The question is which thickness of a film with (11-20) faces brings the surface energy of TaNb2P3 (P-6m2) to 2.359 J/m², within 0.006 J/m². Calculations with PBE in the unnamed code answer it. The set of possible settings is limited to 5, 6.7, 8.3 and 10 Å.

Starting at 8.3 Å yields 2.381 J/m².

The value is too high, and one run gives no direction. So the next run is at 6.7 Å. It gives 2.362 J/m². This is close enough to 2.359 J/m². The search is complete.